At which strain along [100] under uniaxial stress does the uniaxial stress of ZrTi2NbSi8 (Pm) come to 1.8 GPa, within 0.4 GPa? We answer this with PBE calculations in VASP. Runs are available at -2, -1, +1 and +2 % and at no other setting.

We start at +2 % and obtain 3.7 GPa.

With the value too high, the study turns to the side that the physics favours, because more stretching needs more tensile stress. It runs -1 % and obtains -2.0 GPa.

The linear estimate from the last two runs points to about +1.0 %, so we run at +1 %, the closest available setting. It yields 1.9 GPa.

This falls inside the tolerance, and no further run is needed.